For WSeS (P-3m1), we search for the strain along [11-20] under uniaxial stress that gives a minimum direct gap of 1.80 eV within 0.01 eV. The runs use PBE+D3(BJ) in GPAW. Calculations are available only at -1.5, -0.75, 0, +0.75 and +1.5 %.

At 0 %, the result is 1.72 eV.

The result is too low. To find the direction, we run at −1.5 % and obtain 1.80 eV. The tolerance is met, and the search ends here.